### CoNiPd2Ge4 (Pm): pressure required for a given density

Calculations with LDA in the unnamed code are used to find the pressure at which the density of CoNiPd2Ge4 (Pm) equals 9.493 g/cm³ to within 0.030 g/cm³. The available settings are limited to 0, 3, 6, 9 and 12 GPa, and no runs are possible in between.

The first run, at 0 GPa, gives 9.196 g/cm³.

Status: the value is too low. It is known that pressure raises the density. Setting 3 GPa lies on the side this indicates, and its result is 9.358 g/cm³.

By a linear estimate the target lies at about 5.5 GPa. The nearest setting, 6 GPa, is run next and gives 9.509 g/cm³.

That meets the target of 9.493 g/cm³ within the set tolerance, so no further runs are needed.

For reference, the following table gives every run made so far, in chronological order.

```json
[
  {"pressure (GPa)": 0, "density (g/cm³)": 9.196},
  {"pressure (GPa)": 3, "density (g/cm³)": 9.358},
  {"pressure (GPa)": 6, "density (g/cm³)": 9.509}
]
```